**Tuning the volume per atom of CdHgC2O6 (R-3) by biaxial strain in the (0001) plane**

The aim is to find the biaxial strain in the (0001) plane at which the volume per atom of CdHgC2O6 (R-3) reaches 12.693 Å³, within 0.010 Å³. This is determined by a series of PBE calculations in VASP 6.6.1. Calculations are available only at the following settings: 0, +1.5, +3 and +4.5 %.

The initial setting is 0 %. This gives 12.515 Å³.

So far the value is too low. It is known that stretching a crystal usually gives it more volume. The search therefore moves to +3 %, and the result is 12.700 Å³. The target of 12.693 Å³ is thereby met within the tolerance, and the search stops here.